SiGe7 (P3m1): setting the strain normal to the plane by biaxial strain in the (0001) plane

The question is which biaxial strain in the (0001) plane brings the strain normal to the plane of SiGe7 (P3m1) to 0.18 %, within 0.03 %. Calculations with PBE in GPAW answer it. Runs are possible only at -1, -0.5, +0.5 and +1 %.

Starting at +1 % yields −0.33 %. The value so far is too low. It is known that a crystal that is stretched in a plane usually gets thinner across it. This points to +0.5 %. The run there gave −0.16 %.

A straight line through the last two runs reaches the target near −0.50 %. The nearest available setting is −0.5 %. It gives 0.17 %. The value falls inside the tolerance. The search took three runs in all.